# Finding the biaxial strain in the (111) plane that gives Si (diamond) the wanted volume per atom

This search looks for the biaxial strain in the (111) plane that gives Si (diamond) a volume per atom of 19.8 Å³, within 0.1 Å³. All runs use PBE in VASP 6.6.1. Runs can only be done at the following settings: -2, -1, 0, +1 and +2 %.

We start at 0 % and get 20.4 Å³. The value so far is too high. Since stretching a crystal usually gives it more volume, the next setting to try is −2 %, and it gives 19.8 Å³. The target of 19.8 Å³ is met within the tolerance, and the search ends here.